### ScGaN2 (P-4m2): locating the strain along [100] under uniaxial stress that yields a chosen band gap

Target for this series: a band gap of 1.820 eV for ScGaN2 (P-4m2), within 0.006 eV, by adjusting the strain along [100] under uniaxial stress. Calculations are done with PBEsol in VASP 6.6.1. No settings other than 0, +1.5, +3 and +4.5 % could be computed in this series.

The first run, at 0 %, gave 1.898 eV. Because the first run was made at the extreme setting and its result was too high, the search can proceed in one direction only. The run at +3 % followed and gave 1.820 eV. The result agrees with the target of 1.820 eV within the tolerance, so no further runs are needed. The search took two runs.